We determine the volume per atom at which the pressure of V (Pm-3m) reaches 6.0 GPa to within 1.0 GPa, using revPBE calculations in the unnamed plane-wave code. No settings other than 13.155, 13.753, 14.351, 14.949, 15.547 and 16.145 Å³ were included in the calculations.

An initial run at 16.145 Å³ yields −8.0 GPa. The present value is too low. Because a smaller volume means a higher pressure, the appropriate next setting is 14.949 Å³, and this yields 0.6 GPa.

A linear estimate based on the last two runs places the target near 14.20 Å³. The closest setting available is 14.351 Å³, which yields 6.2 GPa. This value meets the target within the tolerance, and no further calculations are required.